# Screening crystals that contain tantalum for a target longitudinal speed of sound

Among 13 crystals that contain tantalum, we look for one whose longitudinal speed of sound equals 4.6 km/s, within 0.1 km/s, calculating one candidate after another with r2SCAN in VASP 6.6.1.

Earlier calculations provide the following values of the volume per atom for the candidates.

\begin{tabular}{lrr}
\hline
candidate & structure & volume per atom (Å³) \\
\hline
TaP & rock salt & 16.1 \\
Ba2TaAlO6 & P4/mmm & 12.9 \\
TaInO4 & P2/c & 12.2 \\
HfTaC2 & P4/mmm & 11.7 \\
CaTaNO2 & P4/mmm & 12.8 \\
TaNbBi2 & Imm2 & 23.0 \\
HfTaSi2 & P4/mmm & 17.9 \\
Ta6CN2 & P312 & 13.5 \\
TaP & I4\_1md & 15.8 \\
KTaO3 & cubic perovskite & 12.8 \\
TaS & I4\_1md & 15.4 \\
TaC & NiAs type & 11.7 \\
Ta3Au & Pm-3n & 17.7 \\
\hline
\end{tabular}

The choice follows a trend in earlier results for crystals that contain tantalum: where the volume per atom is larger, the longitudinal speed of sound is mostly lower. First, we calculate CaTaNO2 and obtain 7.5 km/s. To bring the result down toward the target, we choose a larger volume per atom: TaNbBi2 with 23.0 Å³, giving 3.8 km/s. Too low, so we turn to HfTaSi2, whose volume per atom of 17.9 Å³ is smaller. It gives 4.9 km/s. No untried candidate has volume per atom between 17.9 Å³ and 23.0 Å³, which is where the results and the search rule place the wanted crystal. The search therefore ends here. The closest value comes from HfTaSi2, with 4.9 km/s.